## Finding the strain along [001] under uniaxial stress that gives TiWO4 (Cmmm) a target transverse strain

Here the goal is a transverse strain of -0.4 % for TiWO4 (Cmmm), to within 0.1 %, by adjusting the strain along [001] under uniaxial stress. I did the calculations with PBE in VASP 6.6.1. I can only run the calculations at -2.4, -1.2, +1.2 and +2.4 %, so the answer has to come from one of those settings.

I started at +2.4 % and got -0.7 %.

At this point the value is too low. Since a crystal that is stretched in one direction usually shrinks across it, I moved to +1.2 %, which gave -0.4 %.

That meets the target within the tolerance, after two runs.